This search looks for a minimum direct gap of 3.57 eV, within 0.06 eV, among 8 crystals of space group P-4m2, calculating one candidate at a time with HSEsol in VASP. Structures come from a prior relaxation with PBEsol.

Each candidate's mean atomic mass is known in advance and listed below.

```
candidate  mean atomic mass (u)
MgHgO2                    64.22
In2SbP                    95.59
GaIn3P4                   67.26
Al2AsP                    39.96
AlBAs2                    46.91
GaIn3As4                  89.23
NbAlO4                    30.65
GaIn3N4                   58.78
```

Within crystals of space group P-4m2, earlier results indicate that the minimum direct gap is mostly smaller where the mean atomic mass is higher. This guides which candidate comes next.

1. The search starts with GaIn3N4, which gives 0.86 eV.
2. Below the target. Next is NbAlO4, whose mean atomic mass is lower at 30.65 u, giving 3.54 eV.

With this result, the crystal sought is found after two runs.